Task: among 13 point defects in crystals that contain oxygen, find one with a change in volume per atom of 2.087 % to within 0.300 %. Candidates are calculated one after another with MACE-MPA-0+D3(BJ) in MACE.

From earlier calculations we already know the distance to the site's neighbours for every candidate. Here they are:

```
candidate  crystal structure                      defect  mean distance to neighbours (Å)
BiVO4                 I4_1/a                    3.12% Cl                           2.3445
SrZrO3                  Pnma                     8.33% P                           2.4605
Al2O3                   R-3c  Sc-doped, cell of 40 atoms                           2.0632
K2O                      P-3   N-doped, cell of 27 atoms                           2.8046
AlInO3                   R32  Ge-doped, cell of 40 atoms                           1.9772
Pt2Bi2O7               Fd-3m  As-doped, cell of 44 atoms                           2.4204
Sr3LiSbO6               R-3c  Zn-doped, cell of 44 atoms                           2.2403
Sr2TiO4               I4/mmm  Se-doped, cell of 35 atoms                           2.3899
VAsO5                 Pmn2_1  Mo-doped, cell of 28 atoms                           1.9189
K2ZrO3                  Pnma  Ca-doped, cell of 24 atoms                           2.5247
AlGaO3                    R3  Zn-doped, cell of 40 atoms                           2.1702
Nb4Ag2O11                R3c   N-doped, cell of 34 atoms                           2.0463
LiVO3                    R-3                    12.5% Pb                           2.3853
```

The choice is guided by earlier results for point defects in crystals that contain oxygen, where a larger distance to the site's neighbours mostly came with a larger change in volume per atom.

LiVO3 with 12.5% Pb goes first and gives 7.197 %. The last result is above the target, so the search moves to a smaller distance to the site's neighbours. Mo-doped VAsO5, with 1.9189 Å, gives −0.450 %. A straight line through the last two results puts the target at a distance to the site's neighbours of about 2.0736 Å. Of those left, Sc-doped Al2O3 (2.0632 Å) is closest, and it gives 2.141 %. This is the crystal we were looking for, found after three runs.